This search looks for the biaxial strain in the (100) plane at which the mean nearest-neighbour distance of TaNbN2 (Imm2) equals 2.1995 Å within 0.0030 Å. Each run is a PBEsol calculation in VASP. Calculations can be run at -3, -2, -1 and 0 %, but not at values in between or beyond these.

Starting at -3 %, I get 2.1635 Å. So far the result has been too low. Stretching a crystal usually moves its atoms apart, which is why I chose -1 % for the next run. The result was 2.1976 Å. That is within the tolerance, so the search stops here.